The task is to find the thickness of a film with (010) faces at which Ta2MoCN2 (Amm2) has a density of states near the Fermi level of 0.501 states/eV per atom, within 0.030 states/eV per atom, using PBEsol calculations in VASP 6.6.1. Runs are possible at 4.5, 9.1, 13.6 and 18.2 Å, and at no other settings.

Starting at 18.2 Å, the calculation gives 0.375 states/eV per atom.

A shortfall at the very edge of the range tells us where not to look. The search therefore continues on the one remaining side with 13.6 Å, which returns 0.492 states/eV per atom.

That is within the tolerance, so the search ends after two runs.